Which of 15 crystals of three elements has a minimum direct gap of 2.41 eV, to within 0.20 eV? Candidates are calculated one after another with PBE+D3(BJ) in VASP.

For each candidate, the mean nearest-neighbour distance is available from earlier work and appears in the table below.

| candidate | structure | mean nearest-neighbour distance (Å) |
|---|---|---|
| Li4I2O | I4/mmm | 2.1937 |
| MgSiN2 | Pna2_1 | 1.8233 |
| ZrSn2S6 | P-3m1 | 2.5731 |
| ZrSO | P-4m2 | 2.2055 |
| AuTeI | P2_1/c | 2.6787 |
| WMoSe4 | P-6m2 | 2.5319 |
| InAlSb2 | R3m | 2.7054 |
| ZnGa2S4 | I-42m | 2.3030 |
| Hg3B2O6 | R-3c | 1.5684 |
| Hf3SnO8 | P-3m1 | 2.1032 |
| CdGeBr6 | R3 | 2.5509 |
| ZnSn7O8 | Cm | 2.1645 |
| Ga2SeS | P2_1/m | 2.4216 |
| InBiSe3 | R3m | 2.7980 |
| AlGa2N3 | P-6m2 | 1.8321 |

The search is guided by earlier results for crystals of three elements: in these, a larger mean nearest-neighbour distance is mostly accompanied by a smaller minimum direct gap. The initial calculation, for InAlSb2, returns 0.42 eV. Too low. The search turns to Hf3SnO8, whose mean nearest-neighbour distance of 2.1032 Å is smaller, and finds 2.39 eV. With this result inside the tolerance, the crystal sought has been found after two runs.